Among 14 films that contain gold, which reaches a work function of 4.486 eV to within 0.030 eV? GPAW calculations with PBEsol, one candidate at a time, will tell. The candidates and their mean nearest-neighbour distances, as obtained in earlier calculations:

| candidate | crystal structure | film | mean nearest-neighbour distance (Å) |
|---|---|---|---|
| AgAu2Pd3(11-20) | – | 8 Å, Ag at the surface | 2.70 |
| Li2Au5(100) | C2/m | 4.7 Å | 2.76 |
| AlAu(001) | Pnma | 12.5 Å | 2.58 |
| Hf2Au(110) | – | 9 Å, Au at the surface | 2.86 |
| InAgAu(110) | half-Heusler | 9.0 Å | 2.74 |
| MgAu(110) | CsCl type | 6.9 Å | 2.78 |
| Y2AuHgPb2(110) | – | 10 Å, Hg at the surface | 2.93 |
| CuAu3Sn4(100) | C2/m | 10.8 Å | 2.65 |
| AuSn2(001) | I4/mmm | 6.5 Å | 2.96 |
| CuAuSn2(010) | Imm2 | 15.7 Å | 2.63 |
| CaMg2Cd3Au6(110) | – | 7 Å, Mg at the surface | 2.85 |
| InAuSn2(110) | P4/mmm | 7.3 Å | 2.99 |
| CuAu2Pd3(11-20) | – | 8 Å, Cu at the surface | 2.58 |
| InAuSb2(11-20) | P3m1 | 4.3 Å | 2.66 |

In earlier results for films that contain gold, mean nearest-neighbour distances and work functions mostly move in opposite directions: a larger mean nearest-neighbour distance, a smaller work function. The selection follows this trend. First run: Y2AuHgPb2(110), giving 4.313 eV. Since that is too low, CaMg2Cd3Au6(110), with a smaller mean nearest-neighbour distance of 2.85 Å, is next. Result: 4.365 eV. Linear estimate: mean nearest-neighbour distance ≈ 2.66 Å. Closest remaining candidate: InAuSb2(11-20), at 2.66 Å. Result: 4.859 eV. A straight line through the last two results puts the target at a mean nearest-neighbour distance of about 2.80 Å. Nearest among the rest is MgAu(110) (2.78 Å), which gives 4.091 eV. The result is below the target. We move to a smaller mean nearest-neighbour distance and take AgAu2Pd3(11-20) (2.70 Å), which gives 4.716 eV. From the last two results, a linear estimate puts the target near a mean nearest-neighbour distance of 2.73 Å. The next candidate is therefore InAgAu(110), with 2.74 Å. It gives 4.458 eV. This crystal matches the target value 4.486 eV, so the search stops after six runs.